The aim of this part of the work was to locate the share of Ca replaced by Cd for which the density of CaCN2 (R-3m) equals 4.7 g/cm³ within a tolerance of 0.1 g/cm³. The calculations were carried out with rev-vdW-DF2 in CP2K. Since runs are possible only at 0, 33.3, 66.7 and 100 %, the answer is restricted to these values.

The search started from 0 %, which gives a value of 2.3 g/cm³.

The opening run used an extreme setting and fell short of the target. This left settings on only one side to test, so 33.3 % was tried next and yielded 3.0 g/cm³.

The last step moved the value in the right direction but not far enough, so we continued to 66.7 %, which gives 3.8 g/cm³.

The direction of the last step was correct, but its size was insufficient. A run further along, at 100 %, gives 4.7 g/cm³.

This value lies within the tolerance, so the search was complete after four runs.